For YAl5N6 (P-3m1), the task is to tune the pressure until the minimum direct gap is 1.53 eV, within 0.01 eV. Each setting is calculated with SCAN in GPAW 26.7.0. The crystal structures were relaxed beforehand with r2SCAN, a different method from the one used for these values. The setup allows runs at 0, 4, 8 and 12 GPa only, and nothing in between.

The first run, at 0 GPa, gives 1.57 eV. The first run already used the setting at the end of the range, and its value came out too high. Only settings on one side remain, so the next run used 4 GPa, which gave 1.53 eV. The value is within the tolerance, and we stopped the search at this point, after two runs in total.